Which of 12 crystals of space group P2_1 that contain germanium has a mean nearest-neighbour distance of 2.2826 Å, within 0.0100 Å? To answer this, the mean nearest-neighbour distance is calculated for one candidate at a time with r2SCAN in GPAW.

The table below gives the known mean atomic mass of each candidate.

```
candidate	mean atomic mass (u)
NaAgGeS3	49.9
Ge2PN3	36.4
Ru2SiGe	75.7
Co4Si3Ge	49.1
Pt4Si3Ge	117.2
PtRuSiGe	99.2
KAgGeS3	52.6
Ge4SnC	70.2
LiAgGeS3	47.3
SiGe	50.4
Pd4Si3Ge	72.8
SiGe4Sn	72.9
```

In earlier results for crystals of space group P2_1 that contain germanium, a larger mean nearest-neighbour distance was mostly found where the mean atomic mass was higher. This relation, limited to crystals of space group P2_1 that contain germanium, is used to select candidates.

The search starts with KAgGeS3, which gives 2.4093 Å. Since the result exceeds the target, Ge2PN3 is chosen next for its lower mean atomic mass of 36.4 u. Its value is 1.6715 Å. A linear estimate based on the last two results puts the required mean atomic mass at about 49.8 u. The nearest candidate left is NaAgGeS3, with 49.9 u, and the calculation gives 2.3424 Å. A linear estimate from the last two results places the target at a mean atomic mass of about 48.7 u. The nearest remaining candidate is Co4Si3Ge, at 49.1 u, which yields 2.2795 Å. This crystal matches the target within the tolerance and is the one sought.